## Value of biaxial strain in the (010) plane giving a required volume per atom for PdPtSiSn (Pmc2_1)

The volume per atom of PdPtSiSn (Pmc2_1) is to reach 16.96 Å³, within 0.01 Å³, by choice of the biaxial strain in the (010) plane. Runs use PBEsol in VASP. Calculations can be run at -1.5, -1, -0.5 and 0 % only.

The first run, at −1 %, gives 17.03 Å³.

So far the result is too high, and because stretching a crystal usually gives it more volume, the search moves to −1.5 %: 16.96 Å³. This is within the tolerance. The search is complete after two runs.